This search looks among 11 crystals that contain caesium for one with a Young's modulus of 105.79 GPa, within 4.00 GPa. Candidates are calculated one by one with PET-MAD-S 1.6 in UPET 0.3.1.

Earlier calculations give the formation energy of each candidate. The table lists these values.

\begin{tabular}{lr}
\hline
candidate & formation energy (eV/atom) \\
\hline
CsRbSr2Cl6 (Amm2) & -2.637 \\
CsRbMg2F6 (P4/mmm) & -3.520 \\
Cs2LiAsBr6 (P4/mmm) & -1.466 \\
Cs2AgBiSb2 (P-4m2) & -0.362 \\
Cs2CdPbF6 (Fm-3m) & -2.742 \\
CsPbI3 (P4/mbm) & -1.343 \\
CsSrCl3 (Cmcm) & -2.647 \\
Cs2MgZnF6 (Fm-3m) & -3.125 \\
Cs3RbBr4 (Im-3m) & -2.114 \\
Cs2Rb2PI (R-3m) & -0.818 \\
CsMgF3 (cubic perovskite) & -3.477 \\
\hline
\end{tabular}

For crystals that contain caesium, earlier results link the formation energy and the Young's modulus. A higher formation energy mostly means a lower Young's modulus. The choice of candidates follows this rule.

First, CsSrCl3 is calculated. The result is 22.78 GPa. Since the value is too low, we move to a lower formation energy. The candidate is CsRbMg2F6 (−3.520 eV/atom), which gives 111.62 GPa. Joining the last two results by a straight line points to a formation energy near −3.463 eV/atom. CsMgF3 is nearest among those left, with −3.477 eV/atom, and gives 107.59 GPa. This crystal is the one we looked for. The search ends here.